We seek the number of layers at which SnSeS (P3m1) has a band gap of 0.85 eV (tolerance 0.01 eV). The band gap is calculated with LDA, using SIESTA 5.4.2. Restrict the search to 1, 2, 3 and 4 layers, since these are the only settings at which runs can be carried out.

We start at 3 layers and obtain 0.77 eV. Since the result falls short of the target and one run gives no direction, we next try 4 layers and obtain 0.66 eV. Reversing direction, at 1 layer the result is 0.85 eV. That lies within the tolerance, and the search is complete after three runs.